This experiment searches 11 crystals that contain indium for a minimum direct gap of 1.199 eV, allowing 0.080 eV either way. Each candidate is calculated separately with r2SCAN, using the unnamed plane-wave code.

Before the search starts, the formation energy of the candidates is already available from earlier calculations. The values are collected here.

| candidate | structure | formation energy (eV/atom) |
|---|---|---|
| InAlN2 | P-3m1 | -0.575 |
| Al3InAsP3 | Pmm2 | -0.614 |
| InAuS3 | C2/c | -0.352 |
| MgInAgSe3 | Cm | -0.829 |
| Ba2In2O5 | Ima2 | -2.318 |
| LiInCo4Se8 | F-43m | -0.505 |
| ScGa2InO6 | Imm2 | -2.454 |
| AlIn3N4 | R-3m | -0.194 |
| In2Se2S | Imm2 | -0.696 |
| In2Pb3O5F2 | I4/mmm | -1.704 |
| Ga2InAs3 | Imm2 | -0.423 |

In earlier results for crystals that contain indium, those with a higher formation energy mostly had a smaller minimum direct gap. This trend is used to decide which candidate to try next.

Starting with InAuS3, the calculated minimum direct gap is 0.790 eV.

The value is too low, so the search turns to a lower formation energy: In2Se2S, at -0.696 eV/atom, gives 1.243 eV.

That is within the tolerance, so this is the crystal the search was meant to find.